This section shows how to search a set of 9 crystals of space group Pm for a mean nearest-neighbour distance of 2.63 Å, within 0.04 Å. The mean nearest-neighbour distance of each candidate is calculated in turn with rev-vdW-DF2 in VASP.

To guide the search we use the mean atomic mass, which is known for each candidate and shown in the following table.

```
candidate    mean atomic mass (u)
ZnSnS2                       62.1
Zr2TeSeS2                    75.5
TaMoO4                       56.8
WMo3O12                      41.5
PtReTe2Se2                  132.4
Cu2C2SN2O                    28.4
Zr4Te6SeS                   103.5
Ge2BiSb3Te8                 124.3
Ge3PbTe3S                   105.0
```

Within crystals of space group Pm, earlier results show that the mean nearest-neighbour distance is mostly larger when the mean atomic mass is higher. This observation guides the choice that follows.

Our starting candidate is Cu2C2SN2O, whose mean nearest-neighbour distance is found to be 1.42 Å. This is too low, so we next choose a crystal with a higher mean atomic mass: Ge2BiSb3Te8, whose mean atomic mass is 124.3 u. It gives 2.98 Å. From a straight line through the last two results we estimate a mean atomic mass of about 102.8 u. The best match among the remaining crystals is Zr4Te6SeS (103.5 u), for which we find 2.77 Å. Because this is too high, the next run is for Zr2TeSeS2, a crystal with a lower mean atomic mass (75.5 u). It yields 2.64 Å. Since the value lies within the tolerance, this is the crystal we set out to find. In total the search required four runs.